The question is at which biaxial strain in the (001) plane the maximum zone-centre phonon frequency without LO shift of PbO (P4/nmm) reaches 374.1 cm⁻¹, within 2.0 cm⁻¹. We answer it with rev-vdW-DF2 calculations in VASP. Any run has to use one of 0, +0.75, +1.5 and +2.25 %. Settings in between are not available.

The first calculation is at 0 %, and it gives 395.6 cm⁻¹. The first run used an end of the available range and gave a value above the target. Only settings on one side remain, so +1.5 % is run next. It gives 374.1 cm⁻¹. That is within the tolerance, so the search stops here.